Our goal is an electron affinity of 3.761 eV for InSb (zinc blende), within 0.020 eV, and the setting we can change is the thickness of a film with (110) faces. We find it by running PBE calculations in VASP. We cannot choose any setting we like here. The only ones we can run are 4.7, 9.4, 14.1 and 18.8 Å.

We begin at 9.4 Å. This first run gives 3.871 eV. The value is above the target. With only one result, we do not yet know which direction lowers it, so we try 14.1 Å next and get 4.119 eV. The last step went the wrong way, so the next run is at 4.7 Å, on the other side. It gives 3.774 eV. That result lies within the tolerance, and we can stop here. The search took three runs.